# Finding the pressure that gives MgZnO2 (R3m) a chosen volume per atom

This part searches for a value of the pressure that brings the volume per atom of MgZnO2 (R3m) to 11.058 Å³. Results within 0.030 Å³ count as a match. The method is LDA, and the program is CP2K 2026.2. Results can be computed for 0, 2, 4 and 8 GPa, but not for any other setting.

The first calculation is at 0 GPa. The result is 11.630 Å³. So far the result is too high. Since pressure lowers the volume per atom, the next setting should be 2 GPa. The run with 2 GPa gives 11.471 Å³. The last two runs define a straight line. This line reaches the target at roughly 7.2 GPa. The run at the nearest setting, 8 GPa, gives 11.049 Å³. This is within the tolerance. The search is complete.